Task: find the thickness of a film with (110) faces at which AlSb (zinc blende) has an ionisation energy of 5.097 eV ± 0.010 eV, using r2SCAN in GPAW. The available settings are 4.4, 6.6, 8.8 and 11 Å, and no others.

Starting point: 4.4 Å, giving 5.409 eV. Since the first run, at an extreme setting, came out too high, the search can only move in one direction. 6.6 Å is next and yields 5.172 eV. The change helped but was not enough. At 11 Å, further along, the result is 5.099 eV. That meets the target 5.097 eV within the tolerance. Search complete after three runs.